Among 9 crystals of two elements, we look for one with a mean nearest-neighbour distance of 1.694 Å within 0.020 Å. Tersoff calculations in LAMMPS 22 Jul 2025 handle one candidate after the other.

The following table gives the known mean atomic mass for all candidates.

```json
[
  {"candidate": "SiC", "structure": "Pnnm", "mean atomic mass (u)": 20},
  {"candidate": "SiGe11", "structure": "Cm", "mean atomic mass (u)": 69},
  {"candidate": "SiGe", "structure": "Pnma", "mean atomic mass (u)": 50},
  {"candidate": "GaN", "structure": "wurtzite", "mean atomic mass (u)": 42},
  {"candidate": "Si5Ge", "structure": "C2/m", "mean atomic mass (u)": 36},
  {"candidate": "Si5Ge3", "structure": "Pm", "mean atomic mass (u)": 45},
  {"candidate": "SiGe4", "structure": "C2/m", "mean atomic mass (u)": 64},
  {"candidate": "Si5Ge", "structure": "Pmma", "mean atomic mass (u)": 36},
  {"candidate": "Si9C", "structure": "Cm", "mean atomic mass (u)": 26}
]
```

In earlier results, crystals of two elements whose mean atomic mass is higher mostly show a mean nearest-neighbour distance that is larger. The choice of candidates relies on this.

The first candidate is Si9C, with a mean nearest-neighbour distance of 2.168 Å. That is too high, so the next candidate has a lower mean atomic mass: SiC, at 20 u. It gives 1.708 Å. The result falls within the tolerance of the target, so this crystal is the one sought, found after two runs.